## Finding the biaxial strain in the (001) plane at which SeC2S2N2 (Pnma) reaches a given density

We wish to determine the biaxial strain in the (001) plane for which SeC2S2N2 (Pnma) has a density of 2.386 g/cm³, allowing a tolerance of 0.004 g/cm³. Each trial is a calculation with r2SCAN+D3(BJ), carried out in the unnamed plane-wave code. Runs may be carried out at 0, +1.2, +2.4 and +3.6 %, and at no other settings.

The first run, at +3.6 %, gives 2.327 g/cm³. As the value found so far is too low and stretching a crystal usually lowers its density, the search continues with +1.2 %. The result at this setting is 2.385 g/cm³. This lies within the tolerance of the target, and the search ends here after two runs.